# Pressure required for a target Fermi velocity of MgAg (CsCl type)

At which pressure does the Fermi velocity of MgAg (CsCl type) reach 13.81 ×10⁵ m/s, within 0.02 ×10⁵ m/s? Calculations with SCAN in VASP 6.6.1 answer this. The choice of setting is restricted to 0, 4, 8, 12 and 16 GPa.

The first run, at 0 GPa, gives 13.50 ×10⁵ m/s. The first run used an extreme setting and gave a value that is too low, which leaves settings on one side only. The next is 8 GPa, giving 13.69 ×10⁵ m/s.

A linear estimate from the last two runs puts the target near 13.1 GPa. The closest setting available is 12 GPa, which gives 13.76 ×10⁵ m/s. A straight line through the last two runs reaches the target at about 14.9 GPa. The nearest available setting, 16 GPa, gives 13.85 ×10⁵ m/s. No setting meets the tolerance. The target 13.81 ×10⁵ m/s lies between the results for 12 GPa and 16 GPa, but neither is close enough. The nearest is 16 GPa, with 13.85 ×10⁵ m/s. Linear interpolation reaches the target at about 14.2 GPa.